This search goes through 9 crystals of space group R-3m that contain tungsten to find an elastic constant C33 of 337 GPa within 3 GPa. The calculations use EAM in LAMMPS, one candidate at a time. Previous calculations give the mean nearest-neighbour distance of all candidates. They are shown in the following table.

| candidate | mean nearest-neighbour distance (Å) |
|---|---|
| TiW4 | 2.7360 |
| ZrTaW2Mo4 | 2.7461 |
| TaW6Mo | 2.7528 |
| TiTaW2Mo4 | 2.7510 |
| Ta2W4Mo | 2.7323 |
| TaW3 | 2.7630 |
| W2Mo5 | 2.7252 |
| AgW3 | 2.7506 |
| Co3AgW2 | 2.5837 |

Earlier results for crystals of space group R-3m that contain tungsten show that those with a larger mean nearest-neighbour distance mostly have a higher elastic constant C33. This guides the choice among the candidates.

1. The search starts with TiTaW2Mo4, which gives 401 GPa.
2. Too high a result calls for a smaller mean nearest-neighbour distance. The candidate W2Mo5, at 2.7252 Å, gives 465 GPa.
3. The result for W2Mo5 moved away from the target, against the rule of thumb. The mean nearest-neighbour distance is therefore not all that counts. Since the value is too high, Co3AgW2 is taken next for its smaller mean nearest-neighbour distance of 2.5837 Å. The result is 339 GPa.

This crystal meets the target within the tolerance. The search is complete.